### Finding a crystal with a chosen band gap among crystals that contain yttrium

Out of 11 crystals that contain yttrium, the goal is one with a band gap of 3.905 eV, within 0.200 eV. Candidates are calculated one after another with WC in GPAW. Before these calculations, the structures had been relaxed with a different method, PBEsol.

The mean atomic mass is already known for every candidate, as listed below.

| candidate | structure | mean atomic mass (u) |
|---|---|---|
| YAl2InN4 | C2/m | 39 |
| YGaO3 | R-3c | 41 |
| YTaO4 | C2/c | 56 |
| YAl2GaN4 | Pm | 34 |
| LaYAl2O6 | I-42m | 38 |
| YScO3 | R3c | 36 |
| KYCu10 | P6/mmm | 64 |
| YGaPb | P-62m | 122 |
| Y2TaNbO8 | P2 | 48 |
| YGaSn | P-62m | 92 |
| Y2SiGeO7 | Cm | 36 |

For crystals that contain yttrium, previous results suggest that the mean atomic mass and the band gap tend to move in opposite directions. So a candidate with a higher mean atomic mass is likely to have a smaller band gap.

1. First up is YGaSn, with a band gap of 0.000 eV.
2. We are below the target, so I chose YScO3, which has a lower mean atomic mass (36 u). The calculation gives 4.571 eV.
3. The linear estimate through the last two runs is a mean atomic mass near 44 u. The best match left is YGaO3, with 41 u, giving 4.008 eV.

So this crystal is the one, found after three runs.